Calculations with PW91 in SIESTA 5.4.2 were run on one candidate at a time to find which of 9 crystals of two elements had a band gap of 6.46 eV, within 0.30 eV. Structural relaxation had been done earlier with r2SCAN, and those structures were used as input.

The table below gives the known mean atomic mass of each candidate.

<table>
<tr><th>candidate</th><th>structure</th><th>mean atomic mass (u)</th></tr>
<tr><td>TiO2</td><td>P2_1/c</td><td>26.6</td></tr>
<tr><td>LuF3</td><td>P-3m1</td><td>58.0</td></tr>
<tr><td>Si3Ge5</td><td>Cm</td><td>55.9</td></tr>
<tr><td>Ag3Sb</td><td>Pmm2</td><td>111.3</td></tr>
<tr><td>In7Pt3</td><td>Im-3m</td><td>138.9</td></tr>
<tr><td>HfO2</td><td>P2_1/c</td><td>70.2</td></tr>
<tr><td>Cd7Pt3</td><td>Im-3m</td><td>137.2</td></tr>
<tr><td>Bi2Se</td><td>P-3m1</td><td>165.6</td></tr>
<tr><td>Al2O3</td><td>R-3c</td><td>20.4</td></tr>
</table>

In earlier results for crystals of two elements, a smaller band gap was mostly found where the mean atomic mass was higher. This trend guided the search.

The search began with HfO2, whose band gap came out as 3.96 eV. The value was too low. The search moved to a lower mean atomic mass with TiO2 (26.6 u), which gave 2.25 eV. TiO2 went against the expected trend, moving the result away from the target. Since mean atomic mass did not account for this alone, the search continued. Being too low, the value called for a crystal with a lower mean atomic mass. Al2O3, at 20.4 u, was chosen and gave 6.30 eV. The tolerance was met with this crystal, and the search ended.